Progress on screening crystals of space group P4_2/mnm by mean nearest-neighbour distance

Which of these 13 crystals of space group P4_2/mnm has a mean nearest-neighbour distance of 2.622 Å, within 0.030 Å? We calculate the mean nearest-neighbour distance one candidate at a time with r2SCAN in VASP 6.6.1. For guidance we have the mean atomic mass of all candidates, as follows:

| candidate | mean atomic mass (u) |
|---|---|
| Ta2CoO6 | 57 |
| GaSb | 96 |
| AsO2 | 36 |
| MgBi2O6 | 60 |
| BiO2 | 80 |
| SbO2 | 51 |
| Fe2TeO6 | 37 |
| In3Fe | 100 |
| ZnSe | 72 |
| HgS | 116 |
| RuO2 | 44 |
| Nb2WO6 | 52 |
| HgBi2O6 | 79 |

For crystals of space group P4_2/mnm, past results suggest that a larger mean nearest-neighbour distance usually comes with a higher mean atomic mass. We pick candidates with that in mind.

We began with ZnSe, whose mean nearest-neighbour distance comes out at 2.429 Å. The value is too low, so we went for GaSb, which has a higher mean atomic mass of 96 u. It gives 2.643 Å. This is the one we were looking for, found after two runs.